Among 12 crystals that contain calcium, I looked for one with a minimum direct gap of 9.8 eV (within 0.3 eV), calculating candidates one by one with HSE06 in the unnamed plane-wave code.

For guidance, the table gives the known mean atomic mass of every candidate.

| candidate | mean atomic mass (u) |
|---|---|
| CaCu2S2 (P-3m1) | 46.3 |
| CaWS4 (I4_1/a) | 58.7 |
| Ca2C (antifluorite) | 30.7 |
| CaCu2SnSe3S (Cm) | 69.4 |
| CaSiF6 (Fm-3m) | 22.8 |
| CaAl4As4Se (R3m) | 52.7 |
| Ca2Ge3O8 (C2/m) | 32.8 |
| CaInAgSe3 (Cm) | 83.3 |
| CaSnF6 (Fm-3m) | 34.1 |
| CaF2 (fluorite) | 26.0 |
| CaCd3O4 (Pm-3m) | 55.2 |
| CaTiO3 (R-3) | 27.2 |

For crystals that contain calcium, previous results indicate that the mean atomic mass and the minimum direct gap tend to move in opposite directions: where the mean atomic mass is higher, the minimum direct gap is mostly smaller. This informs the order of candidates.

Starting with Ca2C, the result is 0.8 eV. That is too low, so the next candidate should have a lower mean atomic mass: CaSiF6, at 22.8 u. It gave 9.7 eV. That matches the target of 9.8 eV, so this crystal is the one looked for.